# Crystals that contain indium screened for a given band gap

Calculations with HSE06 in VASP were made, one candidate at a time, to find which of 13 crystals that contain indium had a band gap of 4.12 eV within 0.20 eV. The crystal structures had been relaxed with PBEsol beforehand. The table below lists the known mean atomic mass of each candidate.

| candidate | structure | mean atomic mass (u) |
|---|---|---|
| InBSb2 | P3m1 | 92 |
| AlGa3In2Sb3As3 | P1 | 88 |
| InAlN2 | I-42d | 42 |
| GaIn4P5 | Imm2 | 68 |
| Ga4InP5 | R3m | 55 |
| Al3InSb2As2 | Fmm2 | 74 |
| AlInO2 | P6_3/mmc | 43 |
| GaInB2N4 | I-4 | 33 |
| Al2InB3N6 | P3m1 | 24 |
| GaInN2 | Cm | 53 |
| Al2GaInS6 | Pm | 43 |
| AlInO3 | R3c | 38 |
| InAsS2 | P-6m2 | 63 |

The candidates were ordered using earlier results for crystals that contain indium: in those, a higher mean atomic mass mostly meant a smaller band gap.

The calculation for GaIn4P5, taken first, gave 1.64 eV. The result was too low. Next came GaInB2N4, with a lower mean atomic mass of 33 u, which gave 3.95 eV. Its result matched 4.12 eV within the tolerance, which made it the crystal looked for.